We are looking among 8 films with (111) faces for one with a minimum direct gap of 2.4 eV, to within 0.1 eV. Each candidate is calculated separately with WC in SIESTA 5.4.2. The table below lists the mean nearest-neighbour distance of each candidate, taken from earlier calculations.

| candidate | crystal structure | film | mean nearest-neighbour distance (Å) |
|---|---|---|---|
| RbKS(111) | – | 9 Å, K at the surface | 3.30 |
| RbNaS(111) | – | 9 Å, Na at the surface | 3.28 |
| Rb2S(111) | – | 9 Å, Rb at the surface | 3.31 |
| Si3F(111) | – | 10 Å, H-capped, F at the surface | 2.00 |
| Si3Cl(111) | – | 10 Å, H-capped, Cl at the surface | 2.23 |
| Ag2O(111) | Pn-3m | 5.4 Å | 2.07 |
| Si3Br(111) | – | 10 Å, H-capped, Br at the surface | 2.31 |
| SrF2(111) | fluorite | 10.2 Å | 2.48 |

Earlier results for films with (111) faces show that those with a larger mean nearest-neighbour distance mostly have a larger minimum direct gap. We use this to guide the choice among the candidates.

Our first calculation is for RbNaS(111): 1.9 eV. Since we fell short, we look for a larger mean nearest-neighbour distance. Rb2S(111), at 3.31 Å, gives 2.4 eV. This is within the tolerance, so the search ends with this crystal after two runs.